The mean nearest-neighbour distance of WMoS4 (single layer) as a function of the biaxial strain in its plane

The question is at which biaxial strain in its plane the mean nearest-neighbour distance of WMoS4 (single layer) reaches 2.4138 Å, to within 0.0010 Å. Calculations with tblite 0.8.0 at the GFN1-xTB level are used to answer it. Calculations are, however, available only at -2, -1, 0, +1 and +2 %, so the answer must be drawn from these settings alone.

The first run, at -2 %, gives 2.4115 Å. 0 % is the setting taken next. The reasoning is straightforward: the value is at present too low, and stretching a crystal usually moves its atoms apart. At 0 % the calculation gives 2.4236 Å.

As the target is bracketed by -2 % and 0 %, the next point is taken at -1 %, within that interval, giving 2.4174 Å. No setting meets the requirement. The target of 2.4138 Å lies between the results for -2 % and -1 %, which are neighbouring settings, but neither result is within the tolerance. The closer of the two is -2 %, with 2.4115 Å. Linear interpolation between them reaches the target at about -1.6 %.